Which pressure gives GaCuO2 (R-3m) a minimum direct gap of 1.939 eV, to within 0.020 eV? We find out by calculating with LDA in GPAW. The settings we can actually compute are 0, 5, 10, 15 and 20 GPa, and that is the full list.

Our first try is at 10 GPa, and it comes out at 2.010 eV. We need a lower value but can't tell the direction from one run, so we check 20 GPa. It gives 2.211 eV. A straight line through the last two runs hits the target at about 6.5 GPa. The nearest setting we can use is 5 GPa, and it gives 1.891 eV. Between 5 GPa and 10 GPa there is no other setting, and the target of 1.939 eV lies between their results. Neither is within the tolerance, so we report the closer one, 5 GPa, with 1.891 eV. Linear interpolation puts the target at about 7.0 GPa.